Zr2HfTiO8 (C222): steering its lattice parameter a with the share of O replaced by S

The task is to find the share of O replaced by S at which Zr2HfTiO8 (C222) has a lattice parameter a of 7.01 Å, within 0.04 Å. Calculations with PBEsol, run in VASP, provide the answer. The available runs cover 0, 25, 75 and 100 % and nothing in between.

At 75 %, the first calculation yields 6.94 Å. To see which way the value moves after a first result that is too low, we add a run at 0 % and obtain 5.56 Å. Since the result moved away from the target, the next run is at 100 %, on the opposite side. It returns 7.03 Å. The value meets the target of 7.01 Å within the tolerance. The search is complete after three runs.

All of the runs discussed above are gathered here in the order they were performed.

```
share replaced (%)  a (Å)
75                   6.94
0                    5.56
100                  7.03
```